Which strain along [0001] under uniaxial stress gives NbN (WC type) the wanted mean nearest-neighbour distance

Here is how I found the strain along [0001] under uniaxial stress at which NbN (WC type) has a mean nearest-neighbour distance of 2.2498 Å, to within 0.0010 Å. All runs were done with PET-MAD-S 1.6 in UPET 0.3.1. The settings open to us are -1, 0, +1 and +2 %, and no other values can be run.

The first run, at 0 %, gave 2.2369 Å. The value so far was too low, and since stretching a crystal usually moves its atoms apart, the next setting had to lie on the side that corrects this. I chose +2 %, which gave 2.2504 Å.

This run, at +2 %, gave 2.2504 Å, which is close enough to 2.2498 Å, and so two runs were enough. Exactly 2.2498 Å would lie at about +1.91 %, going by an interpolation between the runs.